# Finding a crystal with a set energy above the bulk among sheets that contain chlorine

Among 13 sheets that contain chlorine, one with an energy above the bulk of 0.193 J/m² is sought. The tolerance is 0.010 J/m². Calculations use PBE+D3(BJ) in VASP and cover one candidate per run.

Input data: the layer spacing of each candidate, from earlier calculations.

```
candidate,form,layer spacing (Å)
Zr2BrN2Cl,2 layers,9.4728
Sb2I3Cl3,2 layers,6.4743
CdCl2,5 layers,5.8759
ZrTiN2Cl2,3 layers,7.9408
VBrClO,2 layers,6.1796
NbBiCl,3 layers,7.5260
AlClO,3 layers,7.8654
ScCl3,2 layers,5.9290
Ca2FeClO3,2 layers,13.7468
TiCl3,2 layers,5.8990
Sc5Cl8,2 layers,6.6639
ZrCl,2 layers,8.8725
TaAsCl,3 layers,6.9613
```

Among sheets that contain chlorine, a larger layer spacing mostly goes with a higher energy above the bulk. Earlier results show this. The search uses it as a guide.

First, Ca2FeClO3 is tried. Its energy above the bulk is 0.486 J/m². The last result is too high. A crystal with a smaller layer spacing is next. This is ZrCl, with a layer spacing of 8.8725 Å. It gives 0.332 J/m². Too high. The next pick is Sb2I3Cl3, whose layer spacing is smaller, at 6.4743 Å. It gives 0.209 J/m². A straight line through the last two results puts the target at a layer spacing of about 6.1623 Å. Among those left, VBrClO comes nearest, at 6.1796 Å. It gives 0.278 J/m². VBrClO did not bring the result closer. The layer spacing is only a rough guide. Since the value is too high, CdCl2 follows. Its layer spacing of 5.8759 Å is smaller. The calculation gives 0.200 J/m². The tolerance is met. This crystal is the result of the search.